### Screening of crystals of three elements by density

Goal: find among 13 crystals of three elements one with a density of 4.7 g/cm³ within 0.2 g/cm³. Candidates are calculated one after another using CHGNet 0.3.0 in the chgnet package. Known mean atomic mass of each candidate:

| candidate | structure | mean atomic mass (u) |
|---|---|---|
| Mn3SO6 | R-3 | 29 |
| GaAlAs2 | P-4m2 | 62 |
| SiGeO4 | P-42_1m | 27 |
| Sn8SeS7 | P2/m | 78 |
| GaInAs2 | R-3m | 84 |
| Ga5SbAs4 | Imm2 | 77 |
| MgBe2As2 | P-3m1 | 38 |
| InNi2Sb | Pmn2_1 | 88 |
| NbAlO4 | Cmmm | 31 |
| LiIn2Rh | Heusler | 85 |
| Co2PdSi6 | P-3m1 | 44 |
| NbAlO4 | P-42_1m | 31 |
| Si7GeC8 | P3m1 | 23 |

Earlier results for crystals of three elements show a trend. Those with a higher mean atomic mass mostly have a higher density. This guides the choice of the next candidate.

First: LiIn2Rh. Result: 8.1 g/cm³. The value is too high, so the search moves to a lower mean atomic mass. Mn3SO6 has 29 u, and its result is 4.4 g/cm³. That is too low. Next comes a crystal with a higher mean atomic mass: NbAlO4 (Cmmm), at 31 u. It gives 4.8 g/cm³. This is the crystal that was looked for. The search ends here.